Searching among crystals that contain manganese for a target net spin moment per atom

The search covers 11 crystals that contain manganese, looking for a net spin moment per atom of 1.5 μB within 0.1 μB. I calculated the net spin moment per atom for one candidate at a time, with RPBE in GPAW. The crystal structures themselves had been relaxed beforehand with a different method, PBEsol. From earlier calculations, the density of states near the Fermi level of each candidate is already known:

| candidate | structure | DOS within 0.2 eV of the Fermi level (states/eV per atom) |
|---|---|---|
| Mn3Co3Sn2 | P-4m2 | 1.050 |
| MnCoB2 | Pmn2_1 | 0.496 |
| Ti2MnFeO6 | R3 | 0.392 |
| MnCu2SnSe4 | I-42m | 0.187 |
| MnRu2Si | Heusler | 0.575 |
| Mn3SnC | Pm-3m | 0.722 |
| Mn3Rh3Sn2 | P4mm | 0.980 |
| Cs2MnAgF6 | Fm-3m | 0.248 |
| MnReS4 | P2/m | 0.345 |
| MnNiPdPt | Pmmm | 0.866 |
| MnNiSeS | Pmc2_1 | 0.398 |

Earlier results for crystals that contain manganese show that those with a higher density of states near the Fermi level mostly have a larger net spin moment per atom. That gives a sensible way to choose which candidate to try. For the first run I took MnReS4, and the result is 0.1 μB. The value is too low. Going to a higher density of states near the Fermi level leads to Mn3Co3Sn2 at 1.050 states/eV per atom, which gives 1.5 μB. This is close enough to the target of 1.5 μB, so the search ends here, after two runs.